Search over pressure for a chosen maximum atomic spin moment of RuPbO3 (cubic perovskite)

Goal: find the pressure that brings the maximum atomic spin moment of RuPbO3 (cubic perovskite) to 0.56 μB, give or take 0.01 μB. Method: PBEsol, code: the unnamed code. Runs are possible only at 0, 2.5, 5, 7.5 and 10 GPa.

We start at 2.5 GPa and get 0.60 μB.

We are above the target and do not yet know which way to move. So the next run is at 0 GPa, which gives 0.65 μB.

Fitting a straight line to the last two runs gives an estimate of about 4.5 GPa. We take 5 GPa, as close as we can get, and obtain 0.56 μB.

The result lies within the tolerance, and we stop the search at this point.